The pressure at which TiSi2SnO8 (P3) has a volume per atom of 18.19 Å³ (tolerance 0.10 Å³) is determined from a series of PBEsol calculations with ABINIT. Calculations are available only at 0, 1.5, 3 and 4.5 GPa.

An initial calculation at 0 GPa gives 19.10 Å³. It is known that pressure lowers the volume per atom. As the value so far is too high, the search continued with 3 GPa. The result was 17.45 Å³. A straight line through the last two results puts the target near 1.7 GPa. At 1.5 GPa, the nearest setting available, the value is 18.20 Å³. The deviation from the target 18.19 Å³ is within the tolerance, so the search stops here.

The following table lists all runs, ordered by time of execution.

| pressure (GPa) | volume per atom (Å³) |
|---|---|
| 0 | 19.10 |
| 3 | 17.45 |
| 1.5 | 18.20 |